# Finding the biaxial strain in the (100) plane that gives Pb2SeS (P4/mmm) a target volume per atom

The study seeks the biaxial strain in the (100) plane at which Pb2SeS (P4/mmm) has a volume per atom of 27.2 Å³, within 0.1 Å³. We run r2SCAN+rVV10 in VASP to find it. Runs are available at -0.75, 0, +0.75 and +1.5 % and at no other setting.

The search begins at 0 %, which gives 27.5 Å³.

It is known that stretching a crystal usually gives it more volume. As the present result is too high, the search continues with −0.75 % and finds 27.2 Å³.

The result lies within the tolerance, which ends the search after two runs.